For InP (zinc blende), the strain along [111] under uniaxial stress is adjusted until the calculated maximum zone-centre phonon frequency without LO shift lies within 0.40 cm⁻¹ of 295.12 cm⁻¹. All runs use PET-OMat-S+D3(BJ) in UPET 0.3.1. The set of permitted settings is restricted to -2, -1, 0, +1 and +2 %.

Starting at 0 %, the result is 296.18 cm⁻¹. Since the result lies above the target and one run fixes no direction, a further run is made at +1 %. It yields 295.04 cm⁻¹. The deviation from 295.12 cm⁻¹ is within the tolerance. The search is complete after two runs. Linear interpolation between the runs places the exact value of 295.12 cm⁻¹ at about +0.93 %.